This search looks for the pressure at which the lattice parameter b of ZrHf7C8 (C2/m) equals 4.5549 Å within 0.0030 Å. Each run is an LDA calculation in SIESTA 5.4.2. Calculations can be run at 0, 2.5, 5 and 10 GPa, but not at values in between or beyond these.

The first run, at 0 GPa, gives 4.5846 Å. At this point the result was too high. It is known that pressure usually shortens the lattice parameters, so the next run used 2.5 GPa and gave 4.5707 Å. From the last two runs, a linear estimate gives roughly 5.3 GPa. I use 5 GPa, as close as the settings allow, and get 4.5563 Å. The value is within the tolerance, which completes the search in three runs.